### Finding the biaxial strain in the (001) plane that gives Si5Ge3C2 (I-4m2) the volume per atom we want

So, for Si5Ge3C2 (I-4m2): which biaxial strain in the (001) plane brings its volume per atom to 16.78 Å³, to within 0.03 Å³? We'll work it out with PBE, using VASP. Keep in mind that the choices are 0, +1, +2 and +3 %. We can't do a run at any other setting.

We start at 0 % and get 16.57 Å³.
We know that stretching a crystal usually gives it more volume. With the current value too low, the sensible next step is +2 %, and that gives 17.00 Å³.
A straight line through the last two runs hits the target at about +1.0 %. The nearest setting we can use is +1 %, which gives 16.78 Å³.
That's within the tolerance of the target, so we can stop here.

The table below lists every run described so far, in the order it was made.

\begin{tabular}{lr}
\hline
strain (\%) & volume per atom (Å³) \\
\hline
0 & 16.57 \\
2 & 17.00 \\
1 & 16.78 \\
\hline
\end{tabular}